# Selection of a crystal with a target effective electron mass from crystals that contain silicon

Calculations with PBEsol in VASP were performed for one candidate at a time, in order to identify among 10 crystals that contain silicon one whose effective electron mass is 0.231 mₑ, within 0.010 mₑ.

Values of the band gap, obtained in earlier calculations, are available for all candidates and are listed below.

```
candidate	structure	band gap (eV)
YScSi2O7	C2/m	4.6
Hf5SiN8	F-43m	1.0
LuYSiGeO7	P1	4.3
SiO2	Cc	5.6
SiO2	I4/mmm	5.5
SiGeO4	P312	4.2
HfSiGePbO8	Imm2	0.7
Ba4AlGa3Si4H4	P3m1	0.5
SrSiN2	Cmce	2.6
SiGeSn2O8	Pmmn	1.6
```

In the search, use was made of the tendency, seen in earlier results for crystals that contain silicon, of a larger band gap to go mostly with a larger effective electron mass.

A value of 0.416 mₑ was obtained for the first candidate, SrSiN2. Too high a result led to the choice of a crystal with a smaller band gap, namely SiGeSn2O8 (1.6 eV), which yielded 0.233 mₑ. The search was accordingly concluded, this crystal being the one that was looked for.